## What biaxial strain in the (010) plane brings CuSbSe2 (Pnma) to the wanted in-plane stress

At which biaxial strain in the (010) plane does the in-plane stress of CuSbSe2 (Pnma) reach −0.90 GPa, within 0.20 GPa? Calculations with PET-MAD-S 1.6 in UPET answer this. The available settings are -2.4, -1.2, +1.2 and +2.4 %, and no other values can be run.

The search begins with a run at +1.2 %, which gives 0.75 GPa. The value so far is too high. Since more stretching needs more tensile stress, the next setting to try is −2.4 %, which gives −1.66 GPa. A linear estimate based on the last two runs gives about −1.3 %. Running at the nearest setting, −1.2 %, yields −0.81 GPa. Since this value lies within the tolerance, no further run is needed.